# Finding a target band gap among crystals that contain sodium

BLYP calculations in Quantum ESPRESSO 7.5 are used to find, among 10 crystals that contain sodium, one with a band gap of 4.14 eV. A result within 0.30 eV counts as a match. Candidates are calculated one by one. Structures were relaxed beforehand with PBEsol. Each candidate is listed below with its mean atomic mass, which is already known.

| candidate | mean atomic mass (u) |
|---|---|
| NaNbO3 (R-3) | 32.8 |
| NaLiNb2O6 (R3) | 31.2 |
| NaMo6Se8 (R-3) | 82.0 |
| NaTaSe3 (R3c) | 88.2 |
| CsNaICl (P4/mmm) | 79.6 |
| NaBiS2 (R-3m) | 74.0 |
| NaPF6 (R-3) | 21.0 |
| NaCuICl (P4/mmm) | 62.2 |
| NaBiS2 (P4/mmm) | 74.0 |
| Na4LiF5 (R-3m) | 19.4 |

Within crystals that contain sodium, the band gap is mostly smaller where the mean atomic mass is higher. Earlier results show this trend. It guides which candidate comes next.

NaMo6Se8 is calculated first. It gives 0.00 eV.

Below the target. The search turns to NaNbO3, whose mean atomic mass is 32.8 u, a lower value. Its result is 4.16 eV.

This crystal is the match. The search took two runs.